### Search over biaxial strain in the (100) plane for a target volume per atom of AlNi2Sb (P4mm)

Calculations with MACE-MPA-0 in MACE 0.3.16 were used to find the biaxial strain in the (100) plane giving AlNi2Sb (P4mm) a volume per atom of 15.046 Å³, within 0.020 Å³. The set of settings was fixed in advance at -3, -1.5, 0, +1.5 and +3 %, so runs could be made at these values only.

The search began at 0 %, which gave 14.994 Å³. The result up to this point was too low, and stretching a crystal usually gives it more volume. The search therefore went on with +3 %, which gave 15.100 Å³. The last two runs, joined by a straight line, met the target near +1.5 %. The next run used +1.5 %, as near as was available, and gave 15.052 Å³. This was close enough to 15.046 Å³, and the search was closed after three runs.